Screening of crystals that contain magnesium for a given band gap

Which of 13 crystals that contain magnesium has a band gap of 6.376 eV, within 0.200 eV? Band gap is calculated for one candidate at a time with DD-r2SCANH in the unnamed code. Structure relaxation was carried out with r2SCAN prior to the calculations reported here. Mean atomic mass is already known for each candidate:

```
candidate,mean atomic mass (u)
Mg2GeSnO6 (R3),34
MgZrN2 (P3m1),36
La2MgHfO6 (R-3),58
MgSe (rock salt),52
MgSiO3 (Cmcm),20
Mg2GeSnO6 (C2/m),34
La2MgSiO6 (R-3),43
Mg2SiGeO6 (C2/m),25
La2MgTiO6 (R-3),45
MgO (rock salt),20
MgGeO3 (R-3),29
MgO (R-3m),20
MgO (CsCl type),20
```

Earlier results for crystals that contain magnesium show that those with a higher mean atomic mass mostly have a smaller band gap. This guides the choice of candidates.

1. La2MgTiO6 is calculated first. Result: 5.632 eV.
2. Below target. A candidate with a lower mean atomic mass is taken: MgZrN2, mean atomic mass = 36 u, giving 3.607 eV.
3. With MgZrN2, the search moved away from the target, showing that mean atomic mass is not all that counts. Since the value is below the target, MgSiO3 is chosen for its lower mean atomic mass (20 u). Result: 9.001 eV.
4. Linear estimate from the last two results: mean atomic mass ≈ 28 u. Nearest remaining candidate: MgGeO3 (29 u), result 7.604 eV.
5. Too high. Next candidate with a higher mean atomic mass: Mg2GeSnO6 (R3) (34 u), result 6.563 eV.

The result matches 6.376 eV, so this crystal is the one sought. The search ends after five runs.